Using VASP with rev-vdW-DF2, the density is calculated for one candidate at a time, to find which of 8 crystals of space group Pmm2 has a value of 6.793 g/cm³, within 0.200 g/cm³. For every candidate, the mean atomic mass is already available, as shown below.

| candidate | mean atomic mass (u) |
|---|---|
| SiH5CBrN2Cl2 | 18.66 |
| TiWMo2S8 | 56.67 |
| HfNbW2Se8 | 105.90 |
| TaSn2BiO6 | 72.33 |
| W3MoTe8 | 139.02 |
| MnCuTeSe | 81.26 |
| W3MoSe8 | 106.60 |
| GaB7As4N4 | 31.32 |

Earlier results for crystals of space group Pmm2 show that those with a higher mean atomic mass mostly also have a higher density. This was used to guide the choice of candidates.

For the first candidate, W3MoSe8, the calculated density is 8.598 g/cm³. Since the result is above the target, a crystal with a lower mean atomic mass is chosen next. This is TaSn2BiO6, whose mean atomic mass is 72.33 u, and it gives 7.250 g/cm³. The last two results give a straight line. The target lies at a mean atomic mass of about 60.71 u. Of the candidates left, TiWMo2S8 is closest (56.67 u). It gives 5.224 g/cm³. At this point the search has to end. The results so far, read together with the rule we followed, point to a mean atomic mass somewhere between 56.67 u and 72.33 u, but there is no candidate left to try in that interval. Of the three runs, the one for TaSn2BiO6 came nearest, giving 7.250 g/cm³.